Searching crystals of three elements for a target transverse speed of sound

Among 14 crystals of three elements, we want the one whose transverse speed of sound lies within 0.1 km/s of 1.3 km/s. We calculate the transverse speed of sound for one candidate at a time with SevenNet-l3i5, using SevenNet. The mean nearest-neighbour distances of the candidates, known from earlier calculations, are as follows:

| candidate | structure | mean nearest-neighbour distance (Å) |
|---|---|---|
| HfTi2C3 | I4/mmm | 2.189 |
| Fe3NiSb4 | P2/m | 2.567 |
| ThBiSe | P4/nmm | 3.039 |
| HfNb2C3 | P-3m1 | 2.270 |
| TaNbN2 | P4/mmm | 2.216 |
| ZnCdO2 | Pmc2_1 | 2.059 |
| CrPd3Rh5 | Imm2 | 2.633 |
| Ta2Nb3P5 | C2/m | 2.495 |
| ZnAlW2 | P4/mmm | 2.738 |
| TaNb2In | P2/c | 2.786 |
| Hf7TiC5 | Cm | 2.220 |
| SiC3O8 | C2 | 1.392 |
| ScIn5N6 | R3 | 2.158 |
| Al4As3P | Cm | 2.431 |

Earlier results for crystals of three elements show that those with a larger mean nearest-neighbour distance mostly have a lower transverse speed of sound. We use this to guide the choice of the next candidate.

The calculation for HfNb2C3, our first candidate, returns 4.2 km/s.

To bring the value down toward the target, we try a larger mean nearest-neighbour distance. ThBiSe, at 3.039 Å, gives 1.3 km/s.

That result is within the tolerance, so this crystal is the one sought.